### Locating a wanted band gap among crystals that contain gallium

Calculations with HSE06 in the unnamed code search 12 crystals that contain gallium for a band gap of 3.246 eV, within 0.100 eV, one candidate at a time. We take the geometries from an earlier relaxation with PBE. We already know the mean atomic mass of every candidate and list it below.

| candidate | mean atomic mass (u) |
|---|---|
| GaIn4P5 (R3m) | 68.39 |
| GaInSbAs3 (P3m1) | 88.51 |
| Ga2PN (P3m1) | 46.11 |
| GaIn2Sb2As (P3m1) | 102.97 |
| GaAlAs2 (P-4m2) | 61.64 |
| Y3GaN4 (P-43m) | 49.06 |
| GaIn4P5 (I-4m2) | 68.39 |
| GaAs (wurtzite) | 72.32 |
| Sc3GaN4 (P-43m) | 32.58 |
| GaN (wurtzite) | 41.87 |
| GaAuAsCl (I2_12_12_1) | 94.27 |
| Al2Ga3AsP4 (R3m) | 46.20 |

Among crystals that contain gallium, a higher mean atomic mass mostly goes with a smaller band gap, as earlier results show. The search uses this to pick candidates. First in line is Al2Ga3AsP4, with a calculated band gap of 1.985 eV. Since the value is too low, the search moves to Sc3GaN4, whose mean atomic mass is lower at 32.58 u. Its result is 3.228 eV. The search therefore ends with this crystal, after two runs.